Exercise: screening crystals of space group P4/mmm for a target elastic constant C12

Exercise: search 14 crystals of space group P4/mmm for an elastic constant C12 of 195 GPa. The tolerance is 6 GPa. We calculate one candidate at a time with PET-MAD-S 1.6 in UPET 0.3.1.

Earlier calculations provide one number per candidate, the volume per atom. The table shows them.

```
candidate   volume per atom (Å³)
W3MoSe12                   29.25
Rb2CdPbF6                  19.67
ZrHfCN                     12.35
BaHfZn2                    23.69
Pt5Rh                      15.13
BaMg2Pb                    31.98
YSc2N3                     12.53
TiNbCN                     10.50
Y2Sc5GaN8                  12.04
Ca2SnPCl3                  26.73
Cs2CuBiCl6                 29.87
CsMg4AsN2                  19.93
TiNbB2                     12.02
K2PdF4                     18.09
```

For crystals of space group P4/mmm, earlier results link the volume per atom to the elastic constant C12. A larger volume per atom mostly comes with a lower elastic constant C12. The search follows this trend.

The first candidate is YSc2N3. Its elastic constant C12 comes out as 75 GPa.

We are below the target. We therefore move to a smaller volume per atom. The candidate TiNbCN has 10.50 Å³ and gives 193 GPa.

The value matches the target within the tolerance. This crystal is the one sought, found after two runs.